We want to find the biaxial strain in the (001) plane at which InCuAgSn (Pm) has a strain normal to the plane of 2.1 %, give or take 0.4 %. To find it, we run LDA in CP2K. We can only run the calculation at a fixed set of settings, namely -2.4, -1.2, +1.2 and +2.4 %.

Our first setting is +2.4 %, and it gives −3.3 %. The value so far is too low. We know that a crystal that is stretched in a plane usually gets thinner across it, so the next setting should lie on the side that corrects this. That points to +1.2 %, which gives −1.7 %. A straight line through the last two results hits the target at roughly −1.7 %. The nearest setting to that is −1.2 %, which gives 1.9 %. So the result falls within the tolerance, and the search is finished after three runs.